**Searching crystals that contain aluminium for a wanted band gap**

The task is to find, among 11 crystals that contain aluminium, one with a band gap of 0.585 eV within 0.100 eV. Each candidate is calculated in turn with PW91 in GPAW. All structures come from an earlier relaxation with PBEsol, a different method. Each candidate's mean atomic mass is listed here:

```
candidate,mean atomic mass (u)
Al5GaN6 (P3m1),24.1
Al2O3 (P3_121),20.4
AlGaBi2 (P3m1),128.7
SrAl2SnO6 (R32),35.6
Y3AlCdS7 (P6_3),52.5
YAlSe3 (Imma),70.6
Al2GaInO6 (R3),33.5
Al2CoCu (P4/mmm),44.1
AlInP2 (P-4m2),50.9
VAlO4 (P-42_1m),23.7
SrZrAl2O6 (R32),32.9
```

For crystals that contain aluminium, earlier results suggest that a higher mean atomic mass mostly comes with a smaller band gap. The candidates are picked with this in mind.

Candidate one, Y3AlCdS7, has a band gap of 2.228 eV. Above the target: a higher mean atomic mass is needed, and YAlSe3, at 70.6 u, gives 0.629 eV. Match found. The search is complete after two runs.